## Tuning the density of CaPd5 (P6/mmm) by share of Pd replaced by Zn

The aim is to find the share of Pd replaced by Zn that brings the density of CaPd5 (P6/mmm) to 6.996 g/cm³, within 0.100 g/cm³. Each run is a PET-OMat-S calculation in UPET. For reference, the available settings are 0, 40, 60, 80 and 100 %, and no others.

At 80 %, the first calculation yields 6.336 g/cm³.

With the value too low and only one point so far, we add a run at 100 %, which gives 5.681 g/cm³.

A linear estimate from the last two runs puts the target near 60 %. The closest setting that can be used is 60 %, and it gives 6.948 g/cm³.

This lies within the tolerance, so the search ends after three runs.